We want the density of Zr2Hf3C2N3 (Cm) to come to 10.96 g/cm³, within 0.05 g/cm³, by changing the biaxial strain in the (100) plane. Calculations with PBE in VASP show when it does. Only the settings -3, -1.5, 0, +1.5 and +3 % are available for runs.

We start at 0 % and get 10.65 g/cm³. Because stretching a crystal usually lowers its density, a value that is too low points to -3 %. That run gives 11.11 g/cm³.

From the last two runs, a linear estimate puts the target at about -2.0 %. At -1.5 %, the nearest available setting, the result is 10.88 g/cm³. The target 10.96 g/cm³ falls between the results of the neighbouring settings -3 % and -1.5 %. Both are outside the tolerance, so no setting succeeds. The nearest is -1.5 % with 10.88 g/cm³, and a line through both results crosses the target at roughly -2.0 %.